The question is at what pressure the lattice parameter a of Ag (fcc) reaches 4.0443 Å, to within 0.0030 Å. It is answered by calculations with TPSS in VASP 6.6.1. We can run at 0, 2, 4 and 6 GPa and at no other settings.

Starting at 0 GPa, the result is 4.0892 Å. Because pressure usually shortens the lattice parameters, and the current value is too high, 2 GPa is the setting to try next. It gives 4.0657 Å. On a straight line through the last two results, the target would lie at about 3.8 GPa. The nearest setting to hand is 4 GPa. It gives 4.0445 Å. Inside the tolerance, so no further runs are needed. Three runs in all.